Find the pressure that brings the volume per atom of BaSrZr2O6 (Fm-3m) to 14.3 Å³ within 0.1 Å³. Calculations use PBEsol in VASP 6.6.1. The available settings are 0, 4, 8 and 16 GPa. Runs cannot be performed anywhere else.

A first calculation at 8 GPa yields 13.8 Å³. The value so far is too low. Since pressure lowers the volume per atom, the next setting to try is 0 GPa, which gives 14.4 Å³. That lies within the tolerance, and the search is complete after two runs.